Searching crystals that contain indium for a target formation energy

The task is to find a crystal with a formation energy of -0.2517 eV/atom, within 0.0600 eV/atom, among 9 crystals that contain indium. Calculations run one by one with SevenNet-l3i5 in SevenNet 0.13.0.

The following table gives the mean nearest-neighbour distance of each candidate. All values come from earlier calculations.

```
candidate,mean nearest-neighbour distance (Å)
Na3Ga2In3N6 (P-6),2.0504
In2AsP (P-4m2),2.6166
InPN2O (Cm),1.7328
GaInP2 (I-42d),2.4420
In3SbAs2 (P3m1),2.7104
AlGa2InO6 (P-3m1),1.9814
AlInCuO4 (R3m),1.9571
Al2Ga2InP5 (Imm2),2.3933
MgHfInC (P-6m2),2.4845
```

For crystals that contain indium, earlier results link mean nearest-neighbour distance and formation energy. A larger mean nearest-neighbour distance mostly means a higher formation energy. The next candidate is chosen on that basis.

Candidate 1 is AlGa2InO6. The calculated formation energy is -1.9687 eV/atom. The value is too low, so the search moves to a larger mean nearest-neighbour distance. In3SbAs2 has 2.7104 Å, and its result is -0.1781 eV/atom. Linear estimate from the last two results: mean nearest-neighbour distance of about 2.6804 Å. Nearest remaining candidate: In2AsP, 2.6166 Å. Result: -0.2384 eV/atom. This is the crystal that was looked for. The search ends here.